Which of 11 crystals of four elements reaches a formation energy of −2.33 eV/atom, within 0.10 eV/atom? We compute candidates one by one using r2SCAN in the unnamed code.

The table below gives the mean atomic mass, known in advance, for each candidate.

```
candidate           mean atomic mass (u)
ZnHg2Pb3Te6 (P3m1)                154.48
Sn2Pb2N3F3 (Pmmm)                  75.08
Ga6Sb3AsP2 (P31m)                  76.71
Ni4Pd4Si5Ge3 (Pm)                  63.67
GaIn2BSb4 (Pm)                     99.65
KSrTi2O6 (P4/mmm)                  31.84
FeCu2GeSe4 (I-42m)                 71.43
CsRbCuBr4 (I-4m2)                  85.93
K2TaSbO6 (P4/mmm)                  47.69
SrZrTi2O6 (P4/mmm)                 37.06
AlInAsP (R3m)                      61.92
```

Within crystals of four elements, earlier results show that a higher mean atomic mass mostly means a higher formation energy. The search relies on this rule for these crystals only.

1. We start with AlInAsP and get −0.50 eV/atom.
2. The result lies above the target. Next is KSrTi2O6, whose mean atomic mass is lower (31.84 u), and it yields −2.96 eV/atom.
3. From the last two results, a straight line places the target at a mean atomic mass of about 39.54 u. SrZrTi2O6, with 37.06 u, lies closest and yields −3.05 eV/atom.
4. This does not fit the rule of thumb: SrZrTi2O6 lands further from the target. Other things besides the mean atomic mass matter, so we keep searching. We need a higher value and turn to K2TaSbO6, with a higher mean atomic mass of 47.69 u. It returns −2.32 eV/atom.

That settles it. This crystal is the one sought, found after four runs.